### Progress on screening crystals that contain indium by maximum zone-centre phonon frequency without LO shift

The aim here is to find, among 11 crystals that contain indium, one with a maximum zone-centre phonon frequency without LO shift of 304 cm⁻¹ to within 20 cm⁻¹. Each candidate gets its own PET-OMAD-S calculation in UPET, one after the other.

Here is the mean atomic mass of each candidate, which we already know:

| candidate | structure | mean atomic mass (u) |
|---|---|---|
| Sc5InN6 | P2/m | 35 |
| Al2GaIn2N5 | I-4m2 | 42 |
| InTlSe2 | I4/mcm | 119 |
| In5Bi2AsP2 | Cm | 113 |
| InSb | rock salt | 118 |
| GaIn4As3N8 | P3m1 | 54 |
| In4SbP3 | P-43m | 84 |
| InNi3N | Pm-3m | 61 |
| InB3Sb4 | Pmm2 | 79 |
| In2Ag2Si | Cm | 95 |
| GaIn3AsN3 | P3m1 | 66 |

In earlier results for crystals that contain indium, those with a higher mean atomic mass have tended to show a lower maximum zone-centre phonon frequency without LO shift, and we use that to choose the next candidate. We began with GaIn3AsN3, whose maximum zone-centre phonon frequency without LO shift comes out at 553 cm⁻¹. Too high. Going to a higher mean atomic mass, we tried In2Ag2Si (95 u) and got 198 cm⁻¹. Drawing a straight line through the two latest results, the target should sit at a mean atomic mass of roughly 86 u. Among those left, In4SbP3 is nearest at 84 u. Its result is 297 cm⁻¹. With that, we have found the crystal we wanted, and no further candidates need checking.